## Which share of Ba replaced by Sr gives BaTiO3 (cubic perovskite) the wanted volume per atom

At which share of Ba replaced by Sr does the volume per atom of BaTiO3 (cubic perovskite) reach 11.50 Å³, within 0.04 Å³? We answer this with LDA calculations in Quantum ESPRESSO 7.5. Runs are only possible at the settings 0, 33.3, 66.7 and 100 %.

The first run, at 0 %, gives 12.28 Å³. 33.3 % is tried next and gives 12.02 Å³. It was the only direction left, because the first run used an extreme setting and its value was too high. The last two runs, joined by a straight line, point to about 100 %. The closest setting we can use is 100 %, giving 11.48 Å³. This matches the target of 11.50 Å³ within tolerance. The search stops after three runs.

Below is the full list of runs described above, in chronological order.

```
share replaced (%)  volume per atom (Å³)
0                                  12.28
33.3                               12.02
100                                11.48
```